A bulk modulus of 71.88 GPa, within 2.00 GPa, is wanted from one of 14 crystals that contain sulfur. Calculations with PET-OMat-S+D3(BJ) in UPET 0.3.1 test the candidates one after another. The table below shows the formation energy of each candidate, as found in earlier calculations.

```
candidate,structure,formation energy (eV/atom)
AlGaIn2Se3S,P3m1,-0.542
HfSn2SeS5,Cm,-0.845
MgZn2Cd3S6,P3m1,-0.859
TiSn3SeS7,Cm,-0.685
Cu2WSe2S2,P2,-0.341
LiInS2,I-42d,-1.047
Ga2Sb2Te3S3,Cm,-0.318
Ga3Se2S,Cm,-0.607
HfSeS,P3m1,-1.522
NbSeSBr2,P-1,-0.975
Bi2TeS2,R-3m,-0.329
Lu2HgS4,spinel,-1.642
VSnS4,P3m1,-0.654
MoTeS,R3m,-0.603
```

Earlier results for crystals that contain sulfur link the two properties: a higher formation energy usually means a lower bulk modulus. We use this to choose. The first calculation, for AlGaIn2Se3S, gives a bulk modulus of 32.38 GPa. Since the value is too low, the next candidate has a lower formation energy. That is Lu2HgS4, with -1.642 eV/atom. Its result is 70.76 GPa. This is the crystal we looked for.